Finding the strain along [001] under uniaxial stress that gives TiVSi2 (Cmmm) a chosen mean nearest-neighbour distance

The aim here is to find the strain along [001] under uniaxial stress at which TiVSi2 (Cmmm) has a mean nearest-neighbour distance of 2.478 Å, within 0.002 Å. The mean nearest-neighbour distance was calculated with LDA in GPAW. Runs could be performed only at -1.5, 0, +1.5 and +3 %.

Starting at +1.5 %, we obtain 2.497 Å. At this point the value is too high. It is known that stretching a crystal usually moves its atoms apart. Following this, we chose 0 %, which gives 2.487 Å.

A straight line through the last two runs reaches the target at about -1.4 %. The nearest available setting is -1.5 %, which gives 2.477 Å. With this, the target of 2.478 Å is met within the tolerance, and the search is finished after three runs.